## Finding the biaxial strain in the (11-20) plane at which Sn2PbSe2S (P-3m1) reaches a chosen volume per atom

The aim here is to find the biaxial strain in the (11-20) plane at which the volume per atom of Sn2PbSe2S (P-3m1) reaches 25.5 Å³, within 0.1 Å³. This is done with calculations using PBEsol in GPAW. Calculations can only be carried out at the following settings: -3.6, -2.4, -1.2 and 0 %.

Starting at -2.4 %, the calculated value is 25.1 Å³. Because stretching a crystal usually gives it more volume, and the value at this point is too low, it makes sense to move to 0 %. This run gave 25.9 Å³. Following a straight line through the last two points, the target should be reached at about -1.2 %. At -1.2 %, the closest setting available, the result is 25.5 Å³. This is within the tolerance of the target, so the search ends here.